At which biaxial strain in the (001) plane does the volume per atom of TiWO4 (I-4m2) reach 10.79 Å³, within 0.02 Å³? Calculations with PET-MAD-S 1.6 in UPET 0.3.1 answer this. Runs are possible only at the following settings: -2.25, -1.5, -0.75 and 0 %.

A first run at 0 % yields 11.12 Å³. So far the result is too high, and because stretching a crystal usually gives it more volume, the search moves to -1.5 %: 10.89 Å³.

A linear estimate through the last two results gives about -2.15 %. Nearest available is -2.25 %: 10.79 Å³. That is close enough to the target, so the search stops here.

For reference, the complete sequence of runs is tabulated below.

| strain (%) | volume per atom (Å³) |
|---|---|
| 0 | 11.12 |
| -1.5 | 10.89 |
| -2.25 | 10.79 |